Target: a volume per atom of 10.363 Å³, within 0.500 Å³. The candidates are 12 crystals of space group R-3m. We run SevenNet-0 calculations in SevenNet 0.13.0, one crystal after another. The table below gives the known mean atomic mass of each candidate.

| candidate | mean atomic mass (u) |
|---|---|
| CdPb3S4 | 108 |
| Al4CoNiRu2 | 53 |
| Li2MgCdAg4 | 73 |
| LiY3Cd2Pd2 | 89 |
| LaPt2Si | 139 |
| ScGaN2 | 36 |
| Fe2Co3Pd3 | 76 |
| ZnPbSe2 | 108 |
| AlAg | 67 |
| LiGaF4 | 25 |
| TaPd | 144 |
| Rh3Pb2S2 | 112 |

Among crystals of space group R-3m, a higher mean atomic mass mostly goes with a larger volume per atom. This comes from earlier results. It helps us pick the next candidate.

The search begins with Fe2Co3Pd3, which gives 13.050 Å³.

Since the value is too high, we look for a lower mean atomic mass. Al4CoNiRu2 has 53 u. It gives 12.740 Å³.

The result is above the target. The next candidate should have a lower mean atomic mass. We take ScGaN2, whose mean atomic mass is 36 u, and get 10.648 Å³.

The result is close enough to the target. So this crystal is the one we wanted.